Crystals that contain iodine: screening for a target effective electron mass

We calculate the effective electron mass of 14 crystals that contain iodine one by one with PBE in CP2K until one reaches 0.23 mₑ within 0.02 mₑ. All structures have already been relaxed with PBEsol, and we use them as they are. The candidates and their band gaps, known from earlier calculations, appear in the table.

```
candidate      structure  band gap (eV)
CsPbIBr2            Amm2            1.6
NaSr2IO6           Fm-3m            2.3
NaTlPb2I6         P4/mmm            1.2
Cs2GePbI4Br2      I4/mmm            0.5
Cs2GePbIBr5         I4mm            0.8
CsRbPtI6           F-43m            0.4
Ba4I2BrClF4         I4mm            4.4
Ba2IBrF2          P2_1/m            4.6
Li3IBr2           I4/mmm            4.4
Rb3Ge3I6Br2Cl         Cm            0.4
Cs2Pb2IBr2Cl3       Pmm2            1.5
Ag6ICl5             Cmmm            0.7
RbTlPb2I6         P4/mmm            1.2
Cs2GePbI2Br4      I4/mmm            0.6
```

Earlier results for crystals that contain iodine show that those with a larger band gap mostly have a larger effective electron mass, and this guides the choice. Our first calculation, for Ba4I2BrClF4, yields an effective electron mass of 0.50 mₑ. We are above the target and move to a smaller band gap: CsPbIBr2, at 1.6 eV, yields 0.31 mₑ. The result is too high, so we move to a crystal with a smaller band gap: Cs2GePbIBr5, with 0.8 eV. It gives 0.16 mₑ. We are below the target and move to a larger band gap: Cs2Pb2IBr2Cl3, at 1.5 eV, yields 0.24 mₑ. This crystal is the one the search looks for, so it ends here.